At which share of Te replaced by Se does the lattice parameter a of BiSbTe3 (R3m) come to 4.16 Å, within 0.02 Å? We answer this with calculations using LDA in GPAW 26.7.0. Runs are possible only at 0, 33.3, 66.7 and 100 %, and the search therefore stays within this set.

We start at 0 % and obtain 4.29 Å. An extreme setting opens the search, and its result exceeds the target. The remaining candidates therefore all lie on one side. The protocol now runs 33.3 % and records 4.21 Å. Drawing a straight line through the last two results, we expect the target at about 54 %. The run at 66.7 %, the nearest setting, yields 4.13 Å. No setting meets the tolerance. The results for 33.3 % and 66.7 %, which are neighbours, bracket the target of 4.16 Å. We report 66.7 %, with 4.13 Å, as the closest, and linear interpolation places the target near 54 %.